At which share of Cd replaced by Hg does the density of MgZnCd2S4 (P3m1) come to 4.74 g/cm³, within 0.08 g/cm³? The question was answered with PET-MAD-S 1.6 calculations carried out in UPET 0.3.1. Runs are available at 0, 33.3, 50, 83.3 and 100 % and at no other settings, which means the setting in question can only be one of these.

A first calculation at 83.3 % yields 5.21 g/cm³. This is too high, and since one run alone does not show which way to go, a second run is made at 100 %, giving 5.46 g/cm³. From a straight line through the last two runs, the target should be reached at about 52 %. The next run is therefore made at 50 %, the nearest setting available, and gives 4.72 g/cm³. That is close enough to 4.74 g/cm³ to fall within the tolerance, and no further runs were needed.